# Finding the strain along [100] under uniaxial stress at which Si2GeSnO8 (Immm) has the desired minimum direct gap

This search concerns Si2GeSnO8 (Immm): which strain along [100] under uniaxial stress brings its minimum direct gap to 3.340 eV, within 0.020 eV? Each run is a calculation with r2SCAN in GPAW. Runs may be made at -2, -1, 0, +1 and +2 %. No other settings are possible.

The first run, at -1 %, gives 3.430 eV. This is too high. One run does not show which direction to take, so a second run is made at +1 %. It gives 3.277 eV. The last two runs, joined by a straight line, point to about +0.2 %. At 0 %, the nearest setting available, the result is 3.354 eV. The run at 0 % gives 3.354 eV, which meets the target. Three runs were needed in total.